This search concerns 17 crystals of space group P3m1, of which one with a maximum zone-centre phonon frequency without LO shift within 10.00 cm⁻¹ of 288.47 cm⁻¹ is to be found. Each candidate is evaluated separately in SIESTA with LDA. Earlier calculations provide the mean nearest-neighbour distance for every candidate, as shown below.

| candidate | mean nearest-neighbour distance (Å) |
|---|---|
| Zn4Hg2Te3Se3 | 2.5082 |
| MgZnSbI | 2.6396 |
| CuAgBr2 | 2.4463 |
| AlGaBi2 | 2.7302 |
| MgHgS2 | 2.4573 |
| MgBeO2 | 1.7075 |
| CdPbTe2 | 2.8570 |
| Mg2BrCl3 | 2.5189 |
| In4Se3S | 2.6118 |
| AlGaSbAs | 2.5008 |
| Cd2PbSeS2 | 2.5865 |
| Mo2SeS3 | 2.4138 |
| CdHgS2 | 2.5159 |
| In2CS | 2.2588 |
| Zn3SeS2 | 2.3104 |
| CdHgTeS | 2.5708 |
| MgHg2S3 | 2.4894 |

Earlier results for crystals of space group P3m1 show that those with a larger mean nearest-neighbour distance mostly have a lower maximum zone-centre phonon frequency without LO shift. This is used to guide the choice of candidates.

CdHgS2 was calculated first and yielded 309.92 cm⁻¹.

To bring the value down, the search moved to a larger mean nearest-neighbour distance: Mg2BrCl3, with 2.5189 Å, gave 394.60 cm⁻¹.

The result for Mg2BrCl3 moved away from the target, contrary to the rule of thumb, so the mean nearest-neighbour distance is evidently not the only factor. The search continues. Since the value was above the target, AlGaBi2 was tried next, with a larger mean nearest-neighbour distance of 2.7302 Å. The result was 293.72 cm⁻¹.

The result lies within the tolerance, and the crystal is taken as the one that was looked for.